# Finding a target Young's modulus among crystals that contain iron

Goal: among 12 crystals that contain iron, find one with a Young's modulus of 122.12 GPa within 6.00 GPa. Each candidate is calculated in turn with PET-OMat-S using UPET 0.3.1.

From earlier calculations, each candidate has a known volume per atom:

| candidate | structure | volume per atom (Å³) |
|---|---|---|
| Fe3GeC | Pm-3m | 10.323 |
| MnFeSb | P4/nmm | 16.183 |
| FeCoNi2 | P4/mmm | 10.999 |
| Mn2Fe2Co10NiPd | I4/mmm | 11.352 |
| FePdB2 | I-4m2 | 9.281 |
| Fe2NiPt2 | I4mm | 13.279 |
| Fe3CoB4 | C222_1 | 7.939 |
| Fe3Ni5 | Pmm2 | 11.108 |
| FeCoNi | Pmc2_1 | 11.058 |
| MnFe2CoNi2 | P2/m | 11.667 |
| Lu2FeNi3B4C2 | C222 | 10.561 |
| MnFe2Ni | P4mm | 10.785 |

Guiding the choice is a trend from earlier results for crystals that contain iron: those with a larger volume per atom mostly have a lower Young's modulus. Starting with MnFe2CoNi2 gives 165.57 GPa. That is too high, so a crystal with a larger volume per atom is next: Fe2NiPt2, whose volume per atom is 13.279 Å³. It gives 125.21 GPa. This is the crystal that was looked for. It meets 122.12 GPa, and the search needed two runs.